**Screening crystals of space group Cm for a target band gap**

Of 13 crystals of space group Cm, which reaches a band gap of 4.289 eV (tolerance 0.200 eV)? Each candidate is calculated in turn with r2SCAN in GPAW. Structures: relaxed with PBE before these calculations. Known in advance for all candidates: the mean atomic mass.

| candidate | mean atomic mass (u) |
|---|---|
| ZrHfTiPb3O9 | 72 |
| GaInAs2 | 84 |
| Cd4B3SbO10 | 42 |
| Al6GaBN8 | 22 |
| Y3AlO6 | 39 |
| HfNb2GeO8 | 47 |
| GaIn3AsP3 | 73 |
| Al4SbAsP2 | 46 |
| ScTa2GaO8 | 50 |
| Bi2TeC | 139 |
| SiSn | 73 |
| NbAsBr | 83 |
| Si5GeSnC3 | 37 |

Guide for the search: in crystals of space group Cm, earlier results pair a higher mean atomic mass mostly with a smaller band gap.

For GaInAs2, calculated first, the result is 0.000 eV. A lower mean atomic mass should raise the result. Candidate Al6GaBN8 (22 u) gives 4.285 eV. That matches the target within tolerance. The search ends with this crystal.